Among 14 crystals of space group I-4m2, we look for one whose elastic constant C44 lies within 3.00 GPa of 17.22 GPa. The calculations use SevenNet 0.13.0 at the SevenNet-l3i5 level, one candidate at a time.

Earlier calculations give the following values of volume per atom for the candidates.

| candidate | volume per atom (Å³) |
|---|---|
| ZrHf2NbN4 | 11.66 |
| YTaSi2O8 | 11.32 |
| Zr2HfNbN4 | 11.79 |
| HfGeO4 | 12.65 |
| ScTaSi2O8 | 10.65 |
| CdHg2Te2Se | 34.70 |
| LaTaSiGeO8 | 12.61 |
| LaTaSi2O8 | 12.03 |
| ZnCd2Te3 | 34.02 |
| Zn3Te2S | 26.30 |
| MnCoB2 | 8.01 |
| GdPdRuSi2 | 17.06 |
| In3SbP2 | 29.67 |
| Al5Sb3As2 | 27.82 |

The choice of candidate is guided by earlier results for crystals of space group I-4m2: in these, the volume per atom and elastic constant C44 mostly move in opposite directions, so a larger volume per atom points to a lower elastic constant C44.

1. We begin with ScTaSi2O8, which gives 94.14 GPa.
2. Since the value is too high, CdHg2Te2Se is tried next because of its larger volume per atom of 34.70 Å³. Its result is 17.76 GPa.

This is the crystal the search was looking for, so it ends here.